The density of Sr2NbWO6 (P4/m) as a function of biaxial strain in the (001) plane

This brief looks for the biaxial strain in the (001) plane at which Sr2NbWO6 (P4/m) has a density of 7.31 g/cm³, to within 0.01 g/cm³. The calculations use LDA and are run with VASP 6.6.1. For reference, the available settings are 0, +0.8, +1.6 and +2.4 %, and no others.

We begin at +0.8 %, which gives 7.23 g/cm³. The current value is too low. From physics, stretching a crystal usually lowers its density, so the search steps to 0 %. This gives 7.31 g/cm³. The value is now close enough to 7.31 g/cm³, and the search ends after two runs.